**Tuning the lattice parameter c of ZrSe2 (CdI2 type) by share of Se replaced by S**

Runs with rev-vdW-DF2 in VASP search for the share of Se replaced by S that brings the lattice parameter c of ZrSe2 (CdI2 type) to 6.022 Å, within 0.020 Å. Runs are possible only at 0, 25, 50, 75 and 100 %.

Starting at 0 % yields 6.140 Å.
Already at an end of the range, the first run gave a value that is too high. That leaves settings on one side only. Next is 25 %, which gives 6.087 Å.
From the last two runs, a linear estimate gives roughly 56 %. 50 % is the nearest setting on offer, and it yields 6.013 Å.
That is within the tolerance of the target, so the search ends.